I looked among 9 crystals that contain lutetium for a formation energy of −3.47 eV/atom, within 0.10 eV/atom. The formation energy was calculated for one candidate after another, with PBEsol in SIESTA. The mean atomic mass of each candidate is already known and is listed below.

| candidate | structure | mean atomic mass (u) |
|---|---|---|
| LuGaO3 | R3c | 58.54 |
| LuYTl6 | P4/mmm | 186.27 |
| Lu2YScO6 | R32 | 57.98 |
| LuYAl2O6 | I-42m | 41.38 |
| LuYO3 | P2_1/m | 62.37 |
| Lu2ScGaS6 | P-6m2 | 65.70 |
| LuAl3 | Cu3Au type | 63.98 |
| Lu4GeSnTe2 | I-4 | 143.30 |
| Lu3Sc2N5 | R-3m | 68.49 |

Among crystals that contain lutetium, earlier results show that those with a higher mean atomic mass mostly have a higher formation energy. I used this to guide the choice.

I started with Lu2ScGaS6, which gives −1.61 eV/atom. The result lies above the target, so the next candidate was Lu2YScO6, with a lower mean atomic mass of 57.98 u. Its result is −3.48 eV/atom. This crystal meets the target of −3.47 eV/atom, and I ended the search here.